Finding the pressure that gives GaBP2 (P-4m2) a desired lattice parameter a

This section seeks the pressure at which GaBP2 (P-4m2) attains a lattice parameter a of 3.4575 Å, to within 0.0020 Å, using PBE as implemented in ABINIT 10.8.3. Calculations are available only at 0, 1.5, 3 and 4.5 GPa, so the answer can be given only in terms of these settings.

The first setting tried is 0 GPa, which gives 3.5056 Å.

It is established that pressure usually shortens the lattice parameters. As the value found up to this point is too high, the search continued at 1.5 GPa, where the calculation gave 3.4889 Å.

From a straight line through the last two results, the target should be reached at about 4.3 GPa, and the run at the nearest available setting, 4.5 GPa, yields 3.4580 Å.

This falls within the tolerance around the target of 3.4575 Å, so the search closes after three runs.